At what strain along [100] under uniaxial stress does the volume per atom of ZrHfCo4Si4 (C2/m) equal 13.111 Å³ to within 0.009 Å³? This is determined by PBEsol calculations in VASP. Calculations are available only at the following settings: 0, +1, +2 and +3 %.

A first calculation at 0 % returns 13.054 Å³. The current result is too low, and stretching a crystal usually gives it more volume. The search therefore moves to +1 %. Result: 13.114 Å³. The result lies within the tolerance, so the search ends here.